## Screening crystals of space group I-42m by volume per atom

The task is to find, among 10 crystals of space group I-42m, one with a volume per atom of 29.06 Å³ ± 0.70 Å³. Candidates are calculated one by one with PBEsol in VASP.

Known beforehand is the mean atomic mass of every candidate:

| candidate | mean atomic mass (u) |
|---|---|
| Al4SbAs3 | 57 |
| CdAg2GeTe4 | 114 |
| Al4Sb3P | 63 |
| CaTa2PbO6 | 71 |
| La2MoO6 | 52 |
| Cs3TaO8 | 59 |
| Cs6ZnFeCl10 | 71 |
| KNa2AsO4 | 28 |
| Al3GaSb4 | 80 |
| LiHf2SbO6 | 58 |

For crystals of space group I-42m, earlier results link mean atomic mass and volume per atom. A higher mean atomic mass usually comes with a larger volume per atom. The next candidate is chosen on this basis.

The search starts with LiHf2SbO6, whose volume per atom is 12.61 Å³. Since this falls short of the target, the search moves to a higher mean atomic mass. CdAg2GeTe4 has 114 u and gives 31.24 Å³. That is too high. The next candidate has a lower mean atomic mass. It is Al3GaSb4, at 80 u, and it gives 29.16 Å³. This is the crystal sought. The search took three runs.